In this exercise, the biaxial strain in the (001) plane is varied until the electronic permittivity of GeO2 (Pbcn) lies within 0.007 of 4.125. The electronic permittivity is calculated with r2SCAN in the unnamed code. For this exercise, the available settings are limited to -1.5, -0.75, 0, +0.75 and +1.5 %.

A first calculation at 0 % yields 4.106. With the result below the target and only one run done, the direction is unclear. A run at +1.5 % gives 4.178. The runs at 0 % and +1.5 % bracket the target. Between them, at +0.75 %, the result is 4.140. In the end, neither 0 % nor +0.75 % gives a result within the tolerance, although 4.125 lies between their results and the two settings are neighbours. The closer one is +0.75 %, at 4.140. A straight line through both results hits the target near +0.42 %.